The target was a Young's modulus of 92 GPa, within 10 GPa, and the candidates were 12 crystals that contain molybdenum. I calculated them one at a time with PET-OMat-S in UPET 0.3.1. Values of formation energy for all candidates were available from earlier calculations, as follows:

| candidate | formation energy (eV/atom) |
|---|---|
| Ni3Ag3Mo2 (Pm) | 0.396 |
| HfMoN2 (P312) | -0.956 |
| TiMo3C4 (P3m1) | 0.009 |
| RuMoGe2 (P2_1) | -0.163 |
| NbCo6Mo (P-6m2) | -0.119 |
| NiCu2Ru3Mo2 (C222) | 0.149 |
| TaCoRuMo (Pmmm) | -0.054 |
| TiMoSi3Ge (Amm2) | -0.363 |
| Co7W3Mo3 (R3m) | -0.030 |
| NbW2MoSi8 (Cmmm) | -0.400 |
| NbMo3Si3Ge (Pm) | -0.243 |
| V2NiMoSi2 (R3m) | -0.111 |

In earlier results for crystals that contain molybdenum, the Young's modulus was mostly lower when the formation energy was higher, which I used to pick the next candidate. I started with Co7W3Mo3, which gave 304 GPa. Since the value was too high, I went for NiCu2Ru3Mo2, with a higher formation energy of 0.149 eV/atom. It came out at 179 GPa. The last two points, on a straight line, pointed to a formation energy of about 0.274 eV/atom. Among the remaining crystals, Ni3Ag3Mo2 with 0.396 eV/atom was closest. It gave 93 GPa. That matched the target of 92 GPa within the tolerance, which made this crystal the answer.